Selecting from crystals of three elements on the basis of transverse speed of sound

This study searches 14 crystals of three elements for a transverse speed of sound of 1.94 km/s within 0.08 km/s. Each candidate is evaluated in turn with PW91 as implemented in VASP 6.6.1.

Each candidate is listed below together with its mean atomic mass, which is known beforehand.

```
candidate,mean atomic mass (u)
HfSiC2 (P-4m2),57.6
Si6GeSn (R3m),45.0
SnPbTe2 (P4/mmm),145.3
Mg2AsH (P4/mmm),31.1
SiSn2Pb (P-4m2),118.2
Nb6AlIr (Pm-3),97.1
Li3AuO (Pm-3m),46.8
AlB2As3 (I-4m2),45.6
TiNiSn (half-Heusler),75.1
Na3AuO (Pm-3m),56.4
AlGa2As3 (I-4m2),65.2
TiNiGe (half-Heusler),59.7
KCdCl3 (cubic perovskite),51.6
SiTeS (I2_12_12_1),62.6
```

The choice of candidates is guided by the observation, from earlier results for crystals of three elements, that a higher mean atomic mass tends to coincide with a lower transverse speed of sound.

1. The search starts with HfSiC2, yielding 2.48 km/s.
2. With the value too high, a higher mean atomic mass is sought, and AlGa2As3 (65.2 u) is selected. It returns 2.98 km/s.
3. AlGa2As3 does not follow the expected trend, as its result lies further from the target. Evidently the mean atomic mass is not decisive on its own, and further candidates are calculated. With the value too high, a higher mean atomic mass is sought, and Nb6AlIr (97.1 u) is selected. It returns 3.08 km/s.
4. The calculation for Nb6AlIr runs against the rule of thumb, moving away from the target, so the mean atomic mass cannot be the only guide. We continue with the remaining candidates. With the value too high, a higher mean atomic mass is sought, and SnPbTe2 (145.3 u) is selected. It returns 1.93 km/s.

As this matches the target within the tolerance, the crystal sought has been found and the search terminates.